For MoP (WC type), we look for the share of P replaced by As at which the maximum zone-centre vibration frequency equals 315.13 cm⁻¹ to within 10.00 cm⁻¹. Each run uses PET-OMat-S in UPET. Calculations can be done at 0, 33.3, 66.7, 83.3 and 100 % only, which sets the resolution of the answer.

The first run, at 83.3 %, gives 356.87 cm⁻¹. The first value is too high, and one point gives no direction. The run at 33.3 % returns 418.14 cm⁻¹. Since the last step moved away from the target, we try 100 % on the other side. The result is 288.54 cm⁻¹. The search ends without a match. Settings 83.3 % and 100 % are neighbours, and their results enclose 315.13 cm⁻¹, yet both fall outside the tolerance. Closest is 100 % at 288.54 cm⁻¹. Linear interpolation puts the target near 94 %.